# Share of Zn replaced by Mg needed for a target transverse speed of sound in Zn2SnO4 (spinel)

Search over share of Zn replaced by Mg for Zn2SnO4 (spinel). Goal: transverse speed of sound = 3.5 km/s within 0.1 km/s. Runs: PBE, the unnamed code. Runs are available only at 0, 25, 50, 75 and 100 %.

At 50 %: 3.2 km/s. Low by more than the tolerance. Second point at 75 %: 3.5 km/s. The result is close enough to 3.5 km/s. Search ends.